Ga3In9TeSe6S5 (P31m): reaching a target mean nearest-neighbour distance by varying the biaxial strain in the (0001) plane

We vary the biaxial strain in the (0001) plane for Ga3In9TeSe6S5 (P31m). The goal is a mean nearest-neighbour distance of 2.5503 Å, within 0.0010 Å. The calculations use PBE+D3(BJ) in VASP. Settings in between cannot be run. The allowed settings are -3, -2, -1 and 0 %.

A first run at 0 % gives 2.5669 Å. Our value is too high. It is known that stretching a crystal usually moves its atoms apart. This points to -1 % as the next setting. With -1 %, the value is 2.5583 Å.

Draw a straight line through the last two results. It meets the target near -1.9 %. The closest setting we can use is -2 %, which gives 2.5498 Å. This value is close enough to the target. No further runs are needed.